**Selecting among crystals that contain indium by minimum direct gap**

Which of 13 crystals that contain indium reaches a minimum direct gap of 0.58 eV, to within 0.10 eV? Candidates are calculated in turn with LAK in VASP. For all candidates, the mean atomic mass is available beforehand:

\begin{tabular}{lrr}
\hline
candidate & structure & mean atomic mass (u) \\
\hline
Sr2NbInO6 & P4/mmm & 48 \\
GaIn4BN6 & P3 & 52 \\
In2CuPSe2 & I-4m2 & 80 \\
AlIn3N4 & Pm & 53 \\
AlIn6As7 & R3m & 89 \\
In4P3N & P-43m & 71 \\
InBN2 & P-4m2 & 38 \\
Sc2Ga2InN5 & R-3m & 41 \\
Y2GaInO6 & R3 & 46 \\
AlInSbAs & R3m & 85 \\
GaInP2 & P3m1 & 62 \\
InHO2 & Pa-3 & 37 \\
Ga3InAs4 & P-4m2 & 78 \\
\hline
\end{tabular}

Earlier results for crystals that contain indium show that those with a higher mean atomic mass mostly have a smaller minimum direct gap, and this guides the choice of candidates. The first candidate is Y2GaInO6, with a minimum direct gap of 3.69 eV. Since the result exceeds the target, the next choice is AlIn6As7, whose mean atomic mass of 89 u is higher. It yields 0.47 eV. A straight line through the last two results puts the target at a mean atomic mass of about 88 u. Of the remaining candidates, AlInSbAs comes nearest with 85 u and gives 0.55 eV. This is the crystal that matches 0.58 eV, found after three runs.